## Screening crystals that contain indium for a target Young's modulus

Goal: a Young's modulus of 130.6 GPa, within 4.0 GPa, among 12 crystals that contain indium. One candidate per run, calculated with SevenNet-l3i5 in SevenNet.

Earlier calculations give the formation energy of each candidate:

```
candidate,structure,formation energy (eV/atom)
GaInSbP,R3m,-0.11
Ga3InCu4O8,P-3m1,-1.25
LuGaIn2O6,R3,-2.12
NbMnInCo,F-43m,-0.07
In6SbAs3P2,Pm,-0.21
ScInSe3,R-3c,-1.00
GaInSb2,R-3m,0.01
Zn4AlInO7,P6_3/mmc,-1.76
Ga3In2Sb5,R3m,-0.11
Al3InSb3As,R3m,-0.19
GaIn5As5P,Cm,-0.25
In3AsP2,I-4m2,-0.23
```

Within crystals that contain indium, candidates with a higher formation energy have mostly shown a lower Young's modulus in earlier results, which directs the selection.

First, Al3InSb3As is calculated. Its Young's modulus is 45.5 GPa. To raise the result, Zn4AlInO7 is tried, with a lower formation energy of −1.76 eV/atom. It gives 132.9 GPa. The crystal therefore meets the target 130.6 GPa, which completes the search.